**Progress report: searching crystals of space group Cm that contain sulfur for a chosen mean nearest-neighbour distance**

The question is which of 13 crystals of space group Cm that contain sulfur has a mean nearest-neighbour distance of 2.5994 Å, within 0.0200 Å. We calculate the mean nearest-neighbour distance with PBEsol in SIESTA, one candidate at a time.

The following table lists the mean atomic mass of each candidate, known before the search.

```
candidate,mean atomic mass (u)
Cd3Pb9Te6SeS5,133.62
Li4Sn2SO5,31.44
Ge2Bi2S5,80.39
MnZnS2,46.11
MgCd2HgS4,72.24
Zn2Cd2HgS5,71.65
ZrSeS,67.42
Mg3Zn2CdSe3S3,54.10
Mg5HgTe5S,82.68
HfCu2HgSeS3,85.17
BiSbTe2S,123.60
Cd6Te3SeS2,100.03
ZnAu2SnSe3S,105.88
```

For crystals of space group Cm that contain sulfur, previous results suggest that the mean atomic mass and the mean nearest-neighbour distance tend to rise together: a higher mean atomic mass mostly means a larger mean nearest-neighbour distance. The search makes use of this. Our first calculation was for Mg5HgTe5S. Its mean nearest-neighbour distance is 2.6972 Å. The target lies lower, so we went to a crystal with a lower mean atomic mass: Zn2Cd2HgS5, at 71.65 u, which gives 2.4205 Å. Drawing a straight line through the last two results, we expect the target at a mean atomic mass of roughly 78.78 u. Ge2Bi2S5, with 80.39 u, is the nearest remaining candidate and gives 2.5930 Å. This time the result is within the tolerance: Ge2Bi2S5 has 2.5930 Å, found after three runs.